Finding the biaxial strain in the (001) plane at which MgZn2O3 (Cmc2_1) reaches a target density

Calculations with rigid-ion Morse in LAMMPS 22 Jul 2025 were used to determine the biaxial strain in the (001) plane at which MgZn2O3 (Cmc2_1) attains a density of 4.886 g/cm³, within 0.007 g/cm³. Only the settings -3, -1.5, 0 and +1.5 % are accessible in the present set of runs.

The first run, at 0 %, gives 4.774 g/cm³. At this stage the result was too low. It is known that stretching a crystal usually lowers its density, so -1.5 % was chosen next, giving 4.824 g/cm³. From a straight line through the two most recent points, the target lies at roughly -3.4 %. At -3 %, the closest setting available, we obtain 4.890 g/cm³. No further settings were tried, as this value falls within the tolerance. The search thus required three runs.